Which strain along [1-100] under uniaxial stress gives Al4Te2SeS (P3m1) a volume per atom of 26.61 Å³, to within 0.03 Å³? Runs with PBE+D3(BJ) in VASP settle the question. You can run the calculation only at -2, -1, 0, +1 and +2 %.

A first calculation at 0 % gives 26.49 Å³.

So far the result is too low. We know that stretching a crystal usually gives it more volume. This tells us which side to search, and the next run uses +1 %, which gives 26.63 Å³.

That meets the target within the tolerance. The search ends here, after two runs.